Matching a required surface energy within films with (10-10) faces

This entry records a search among 10 films with (10-10) faces for one with a surface energy of 0.720 J/m², within 0.050 J/m². Candidates are calculated one after another with SevenNet-l3i5, using SevenNet 0.13.0. The mean nearest-neighbour distance of each candidate, known from earlier calculations, is listed below.

<table>
<tr><th>candidate</th><th>crystal structure</th><th>film</th><th>mean nearest-neighbour distance (Å)</th></tr>
<tr><td>Ga5InAs6(10-10)</td><td>P31m</td><td>6.1 Å</td><td>2.4631</td></tr>
<tr><td>Ti2O(10-10)</td><td>CdI2 type</td><td>10.3 Å</td><td>2.0825</td></tr>
<tr><td>InAuO2(10-10)</td><td>R-3m</td><td>3.8 Å</td><td>2.0374</td></tr>
<tr><td>Cu5Pt(10-10)</td><td>P-3m1</td><td>4.5 Å</td><td>2.4518</td></tr>
<tr><td>Ti2GaC(10-10)</td><td>P6_3/mmc</td><td>5.3 Å</td><td>2.1913</td></tr>
<tr><td>AlInAs2(10-10)</td><td>P-3m1</td><td>13.3 Å</td><td>2.6357</td></tr>
<tr><td>TiS(10-10)</td><td>NiAs type</td><td>11.3 Å</td><td>2.4182</td></tr>
<tr><td>LaInPd2(10-10)</td><td>P6_3/mmc</td><td>8.0 Å</td><td>2.7845</td></tr>
<tr><td>TiWN2(10-10)</td><td>P-3m1</td><td>9.9 Å</td><td>2.0560</td></tr>
<tr><td>MgZnSe2(10-10)</td><td>P6_3mc</td><td>10.6 Å</td><td>2.4623</td></tr>
</table>

The choice is guided by earlier results for films with (10-10) faces: in these, the surface energy is mostly lower where the mean nearest-neighbour distance is larger. First, MgZnSe2(10-10) is calculated: 0.465 J/m². Since this lies below the target, the next candidate is TiS(10-10), with a smaller mean nearest-neighbour distance of 2.4182 Å. It gives 0.754 J/m². With this result the crystal sought has been found, and the search ends.